Calculations with PET-OMAD-S+D3(BJ) in UPET 0.3.1 are used to search 10 crystals of space group P-4m2 that contain antimony for one with a lattice parameter a of 4.3051 Å, within 0.0200 Å. Only one candidate is calculated at a time.

Below, each candidate is listed together with its known mean atomic mass.

```
candidate  mean atomic mass (u)
GaBSb2                     81.0
In2SbAs                   106.6
Al2SbP                     51.7
Al2SbAs                    62.7
Ga2SbAs                    84.0
InAlSb2                    96.3
Al5GaSb6                   77.9
B2SbAs                     54.6
GaInSb2                   107.0
GaAlSb2                    85.1
```

Earlier results for crystals of space group P-4m2 that contain antimony show that those with a higher mean atomic mass mostly have a larger lattice parameter a. This is used to guide the choice of the next candidate. The search is begun with Ga2SbAs, for which 4.1129 Å is obtained. This is too low, so a crystal with a higher mean atomic mass is taken next: InAlSb2, whose mean atomic mass is 96.3 u. It gives 4.4164 Å. The value lies above the target. A candidate with a lower mean atomic mass is therefore needed, and GaAlSb2, with 85.1 u, is calculated, giving 4.2875 Å. This result is within the tolerance of the target, so the search among the crystals is complete.